The goal here is to find the biaxial strain in the (111) plane at which InP (zinc blende) has a density of 4.485 g/cm³, within 0.006 g/cm³. We answer this with MACE-MPA-0, using MACE. The set of allowed settings is limited to -0.75, 0, +0.75 and +1.5 %.

At 0 %, the first run gives a value of 4.530 g/cm³.

To correct a value that is too high, we use the fact that stretching a crystal usually lowers its density. This leads to +1.5 %, and the run gives 4.444 g/cm³.

If we draw a straight line through the last two results, it meets the target at roughly +0.78 %. We use the closest setting, +0.75 %, and obtain 4.487 g/cm³.

With this result close enough to 4.485 g/cm³, the search ends after three runs.